# How the biaxial strain in the (010) plane can be chosen to give WMo2Si6 (C222) a required mean nearest-neighbour distance

We wish to determine the biaxial strain in the (010) plane that brings the mean nearest-neighbour distance of WMo2Si6 (C222) to 2.527 Å, to within 0.003 Å. The calculations are made in GPAW 26.7.0 with PBEsol. The available settings are limited to -1.5, -0.75, 0, +0.75 and +1.5 %, and the answer must be sought among these.

The first run, at 0 %, gives 2.555 Å. The value so far is too high. We know that stretching a crystal usually moves its atoms apart, so the next setting to try is −1.5 %. It gives 2.526 Å. The result meets the target of 2.527 Å within the tolerance, and no further runs are needed. Interpolation between the runs places the exact value of 2.527 Å at about −1.448 %.